**Which thickness of a film with (100) faces gives ScInO3 (C2/m) the electron affinity we want**

What thickness of a film with (100) faces puts the electron affinity of ScInO3 (C2/m) at 4.181 eV? Within 0.004 eV is good enough. We try settings one by one with PBEsol in Quantum ESPRESSO 7.5. The choices are 5.7, 11.5, 17.2 and 23 Å. Those are the only settings we can run.

Let's begin at 17.2 Å. We get 4.103 eV. The value is too low. To see which way it moves, we need a second run. At 23 Å it's 4.095 eV. Wrong way. Other side, then: 11.5 Å. There we get 4.137 eV. That step went the right way, but not far enough. So we go further, to 5.7 Å. We get 4.181 eV. That is close enough to 4.181 eV. The search is done after four runs.